Screening point defects in crystals that contain scandium for a wanted substitution energy

Which of 12 point defects in crystals that contain scandium has a substitution energy of 1.591 eV, within 0.200 eV? The substitution energy is calculated with PBEsol in VASP 6.6.1, one candidate at a time. The table lists the change in volume per atom of every candidate, as known from earlier calculations.

```
candidate	crystal structure	defect	change in volume (%)
Sc2AlN3	P-3m1	Cd-doped, cell of 24 atoms	3.8
SrSc2O4	Cmcm	Bi-doped, cell of 42 atoms	2.6
ScRuBi2O6	R3	Sn-doped, cell of 30 atoms	0.1
Sc3Te3N	P-62m	S-doped, cell of 28 atoms	1.7
Sc3Al2N5	C2/m	Sr-doped, cell of 30 atoms	3.8
Sc2Al	P6_3/mmc	Ga-doped, cell of 36 atoms	-0.4
ScGaIn2O6	R3	Si-doped, cell of 40 atoms	-0.4
YScIn2N4	Pmmm	Hf-doped, cell of 32 atoms	-0.8
ScGa2InO6	R3	Cd-doped, cell of 40 atoms	2.2
Mg2Sc	P6_3/mmc	Ag-doped, cell of 24 atoms	-2.0
Y2ScInN4	R3m	Si-doped, cell of 32 atoms	-0.9
ScAlGa2N4	Pm	Hf-doped, cell of 32 atoms	1.1
```

Among point defects in crystals that contain scandium, a larger change in volume per atom has mostly gone with a higher substitution energy in earlier results, and the choice follows this.

1. Cd-doped Sc2AlN3 comes first and yields 5.308 eV.
2. Above the target, so a smaller change in volume per atom is needed: Hf-doped ScAlGa2N4, at 1.1 %, gives 1.567 eV.

The result meets 1.591 eV within the tolerance, and this crystal is the one looked for.